The question was which of 11 crystals that contain cadmium had a transverse speed of sound of 2.8 km/s, within 0.1 km/s. I calculated the transverse speed of sound for one candidate at a time with MACE-MPA-0 in MACE. For each candidate, the volume per atom from earlier calculations is shown in the table.

<table>
<tr><th>candidate</th><th>volume per atom (Å³)</th></tr>
<tr><td>GaInCdS4 (P222)</td><td>25.3</td></tr>
<tr><td>Sc4ZnCdO8 (R3m)</td><td>13.1</td></tr>
<tr><td>MgCd4O5 (R-3m)</td><td>12.8</td></tr>
<tr><td>HfCd2SnO6 (P4/m)</td><td>12.9</td></tr>
<tr><td>CdAl2O4 (R3m)</td><td>11.3</td></tr>
<tr><td>ZnCdSeS (Pmm2)</td><td>24.8</td></tr>
<tr><td>MgIn4CdO8 (F-43m)</td><td>13.8</td></tr>
<tr><td>Mg4CdTe4Se (R-3m)</td><td>26.0</td></tr>
<tr><td>ZnCdSn2As4 (I-4)</td><td>27.8</td></tr>
<tr><td>K4ZnCd3O6 (P1)</td><td>18.4</td></tr>
<tr><td>MgTi4CdO8 (F-43m)</td><td>11.7</td></tr>
</table>

For crystals that contain cadmium, a larger volume per atom had mostly gone with a lower transverse speed of sound in earlier results. I chose candidates with that in mind.

First I calculated Mg4CdTe4Se. Its transverse speed of sound was 2.1 km/s.

Too low, so I moved to a smaller volume per atom and tried K4ZnCd3O6, whose volume per atom is 18.4 Å³. The result was 2.1 km/s.

The result was below the target, so the next candidate needed a smaller volume per atom. I chose CdAl2O4 (11.3 Å³), which gave 3.0 km/s.

Joining the last two results with a straight line gave about 12.9 Å³ for the volume per atom needed. I picked HfCd2SnO6 (12.9 Å³), the nearest one left, and got 3.1 km/s.

The step to HfCd2SnO6 led away from the target, against expectation, so the volume per atom did not tell the whole story. The search continued. Since the value was too high, I went for MgIn4CdO8, with a larger volume per atom of 13.8 Å³. It came out at 2.8 km/s.

With this crystal inside the tolerance, the search was complete after five runs.